Picking a crystal with a set defect formation energy from point defects in crystals that contain oxygen

Here the task is to pick, out of 12 point defects in crystals that contain oxygen, one whose defect formation energy is −3.183 eV, within 0.700 eV. Each candidate is run separately with PBEsol in VASP.

For each candidate, the outward shift of the neighbours is available from earlier calculations:

```
candidate,crystal structure,defect,mean outward shift of neighbours (Å)
HfGeSn2O8,Immm,"O vacancy (next to 1 Ge and 2 Sn), cell of 23 atoms",0.0
ZnCdGe2O6,R3,"Ge vacancy (site 2 of 2), cell of 39 atoms",0.3
MgZnGe2O6,R3,"Mg-on-Zn antisite, cell of 40 atoms",0.0
YScTa2O8,P2,"Ta vacancy (site 1 of 2), cell of 23 atoms",0.3
AlInO3,P6_3/mmc,"Al-on-In antisite, cell of 30 atoms",-0.2
Ba2ZnWO6,Fm-3m,"Zn vacancy, cell of 39 atoms",0.0
ZnAl2O4,spinel,"Zn-on-Al antisite, cell of 28 atoms",0.1
NaMnO2,P-1,"Mn vacancy, cell of 23 atoms",0.2
CdTiO3,Imma,"Ti vacancy, cell of 39 atoms",0.1
NaRhO2,R-3m,"Na vacancy, −3% biaxial strain in the (0001) plane, cell of 27 atoms",0.0
Ta3NbO10,Pm,"O vacancy (site 8 of 10), cell of 27 atoms",0.0
YScO3,C2/m,"Y-on-Sc antisite, cell of 30 atoms",0.1
```

Earlier results for point defects in crystals that contain oxygen show that those with a larger outward shift of the neighbours mostly have a higher defect formation energy, which helps guide the choice.

The first candidate is the Ge vacancy in ZnCdGe2O6, and its defect formation energy comes out as 10.238 eV.

Too high. Moving to a smaller outward shift of the neighbours, the next candidate is the O vacancy in HfGeSn2O8 at 0.0 Å, giving 3.991 eV.

To bring the value down, the Al-on-In antisite in AlInO3 is next, as its outward shift of the neighbours is smaller (−0.2 Å). The result is −3.199 eV.

It falls within the tolerance, so the crystal has been found.